The goal is a crystal with a formation energy of -1.087 eV/atom. A deviation of up to 0.100 eV/atom is accepted. There are 10 crystals of space group P-4m2 to choose from. We calculate them one by one with rSCAN in GPAW.

The following table lists the volume per atom of the candidates. All values come from earlier calculations.

| candidate | volume per atom (Å³) |
|---|---|
| Hg2SeS | 27.942 |
| TlCuS2 | 22.212 |
| LaTaO4 | 12.503 |
| YGaN2 | 14.669 |
| LuTaO4 | 11.116 |
| ScTaO4 | 10.478 |
| TlCuTe2 | 31.356 |
| Be2SeS | 15.777 |
| TaAlO4 | 9.805 |
| HfSiC2 | 13.066 |

Earlier results for crystals of space group P-4m2 show that those with a larger volume per atom mostly have a higher formation energy. This guides the choice of candidate.

The first candidate is ScTaO4. Its formation energy comes out at -3.355 eV/atom. Since the result is too low, TlCuS2 comes next. Its volume per atom of 22.212 Å³ is larger. The calculation gives -0.345 eV/atom. The result is too high. We turn to a smaller volume per atom and choose Be2SeS (15.777 Å³). It yields -1.091 eV/atom. This is the crystal that was looked for. The search took three runs.